We look for the pressure that brings the lattice parameter a of YAl2 (cubic Laves) to 7.81 Å, to within 0.01 Å, calculating with MACE-MPA-0 in MACE 0.3.16. The settings available for the runs were 0, 0.5, 1 and 2 GPa, and no others.

The first run, at 0 GPa, gives 7.88 Å. The value so far is too high. Since pressure usually shortens the lattice parameters, the next setting should lie on the side that corrects this, so we try 1 GPa, which gives 7.84 Å. From the last two runs, a linear estimate gives about 1.75 GPa. We take the nearest available setting, 2 GPa, and obtain 7.81 Å. The result at 2 GPa, 7.81 Å, is close enough to 7.81 Å, and the search ends after three runs.